This search looks among 9 crystals of space group I-42d for a minimum direct gap of 2.018 eV, within 0.050 eV, calculating one candidate at a time with LAK in VASP 6.6.1. Structures used here come from an earlier relaxation with HSE06.

The table lists the mean atomic mass of each candidate, which is already known.

```
candidate  mean atomic mass (u)
ZnGeP2                    49.99
ZnSnP2                    61.51
AlCuSe2                   62.12
CuInS2                    60.62
MgSiP2                    28.58
ZnGeAs2                   71.96
ZnGeSb2                   95.38
CuBiS2                    84.16
ScCuS2                    43.16
```

For crystals of space group I-42d, earlier results indicate that the minimum direct gap is mostly smaller where the mean atomic mass is higher, which informs the choice of candidate.

The search begins with ScCuS2, which gives 1.598 eV. Since the result is too low, MgSiP2 is chosen for its lower mean atomic mass (28.58 u). It gives 1.996 eV. Here the result falls within the tolerance, identifying this crystal as the one looked for.